# A target electron affinity among films that contain arsenic

We look among 12 films that contain arsenic for one whose electron affinity is 4.82 eV, to within 0.08 eV. Each candidate is calculated separately with r2SCAN in VASP 6.6.1. The geometries come from an earlier relaxation with PBEsol, not from the method used for the values. Earlier calculations give the band gap for each candidate, as follows.

\begin{tabular}{lrrr}
\hline
candidate & crystal structure & film & band gap (eV) \\
\hline
B2SbAs(11-20) & R3m & 7.1 Å & 0.540 \\
Al3SbAsP(010) & Cm & 6.1 Å & 0.396 \\
K4ZnAs2(11-20) & R-3m & 14.2 Å & 0.753 \\
AgAsO2(001) & C2 & 18.9 Å & 2.551 \\
AlIn2Sb2As(010) & Imm2 & 19.9 Å & 0.765 \\
Sb2AsS2(110) & C2/m & 14.7 Å & 0.432 \\
AlGaInAs3(010) & Imm2 & 8.2 Å & 1.268 \\
Al3AsP2(100) & – & 8 Å, As at the surface & 1.618 \\
BaZn2As2(101) & I4/mmm & 11.7 Å & 0.705 \\
In3SbAs2(110) & – & 13 Å, Sb at the surface & 0.657 \\
In2AsN(11-20) & R3m & 5.8 Å & 0.425 \\
Ga4InSbAs4(11-20) & R3m & 8.3 Å & 1.137 \\
\hline
\end{tabular}

Earlier results on films that contain arsenic link the two properties. Where the band gap is larger, the electron affinity is mostly smaller, and this guides which candidate to try.

Starting with BaZn2As2(101), we get an electron affinity of 3.93 eV.

Too low, so we go to a smaller band gap: Al3SbAsP(010) (0.396 eV), which gives 5.11 eV.

On a straight line through the last two points, the target needs a band gap of roughly 0.472 eV. Nearest among those left: Sb2AsS2(110), at 0.432 eV. It gives 4.79 eV.

So this is the crystal we were looking for.